For Ni6Ir2Si7Ge (Pm), the biaxial strain in the (001) plane giving a strain normal to the plane of -0.82 %, within 0.10 %, is located through PBEsol calculations in VASP 6.6.1. Runs are possible only at -1, -0.5, +0.5 and +1 %.

At -0.5 %, the result is 0.58 %.

The current value is too high, and a crystal that is stretched in a plane usually gets thinner across it. The search therefore moves to +0.5 %. The result there is -0.53 %.

Not far enough yet. A run further on, at +1 %, gives -1.08 %.

Look at +0.5 % and +1 %. No other setting lies between them. The target of -0.82 % falls between their results. But both results miss the tolerance. So the search ends with +1 % as the closest, at -1.08 %. Drawing a straight line between the two results gives about +0.76 %.